### Tuning the band gap of SrS (rock salt) through the share of S replaced by Se

The question was what share of S replaced by Se brings the band gap of SrS (rock salt) to 2.084 eV, give or take 0.010 eV. I searched for the answer with PBEsol in VASP 6.6.1. Any run I do has to be at one of 0, 25, 50, 75 and 100 %, as no other settings are possible.

I began with 50 %, which gave 2.130 eV.

That is too high, and from one run I couldn't tell which way to go, so I tried 75 % next. It gave 2.079 eV. Close enough to the target, so I stopped here.